The question is which of 9 crystals that contain niobium has a density of states near the Fermi level of 0.35 states/eV per atom, within 0.02 states/eV per atom. I calculated candidates one at a time using revTPSS in VASP. Structure relaxation was done earlier with PBE+D3(BJ), and I kept those structures here. Known mean atomic mass of the candidates:

| candidate | structure | mean atomic mass (u) |
|---|---|---|
| NbReSeS3 | P3m1 | 75.71 |
| NaLiNbO2 | P3m1 | 30.97 |
| TaNbSeS3 | P3m1 | 74.83 |
| NbPtSe4 | P2/m | 100.64 |
| NbInSe2S2 | Pm | 71.63 |
| NaLiNbSe2 | P3m1 | 56.16 |
| Nb2SeS3 | P3m1 | 60.16 |
| NaLiNbS2 | P3m1 | 37.39 |
| TaNbTe2S2 | P-6m2 | 98.86 |

Earlier results for crystals that contain niobium show that those with a higher mean atomic mass mostly have a higher density of states near the Fermi level. I used this to guide the choice. The first candidate is NaLiNbS2, and its density of states near the Fermi level comes out as 0.43 states/eV per atom. Too high. I moved to NaLiNbO2, whose mean atomic mass is lower at 30.97 u, and got 0.34 states/eV per atom. This is the crystal I was looking for, so the search ends here.